We look for a crystal among 8 crystals of space group P2_1/m that contain germanium with a density of states near the Fermi level of 0.470 states/eV per atom. A result within 0.009 states/eV per atom counts. Each candidate is calculated on its own with LDA in SIESTA. The structures used here come from an earlier relaxation with PBEsol. Below is the known mean atomic mass for each candidate.

| candidate | mean atomic mass (u) |
|---|---|
| NiPdSiGe | 66.5 |
| HfNiSiGe | 84.5 |
| PdPtSiGe | 100.6 |
| Pd2SiGe | 78.4 |
| PtIrSiGe | 122.0 |
| PdPtGe2 | 111.7 |
| Co2SiGe | 54.6 |
| Pt2SiGe | 122.7 |

The choice was guided by earlier results for crystals of space group P2_1/m that contain germanium. In that group, those with a higher mean atomic mass mostly have a lower density of states near the Fermi level. The search begins with Co2SiGe. Its density of states near the Fermi level is 0.694 states/eV per atom. That value is too high. We move to a higher mean atomic mass and take HfNiSiGe, whose mean atomic mass is 84.5 u. The result is 0.467 states/eV per atom. With 0.467 states/eV per atom, HfNiSiGe meets the target. The search took two runs in total.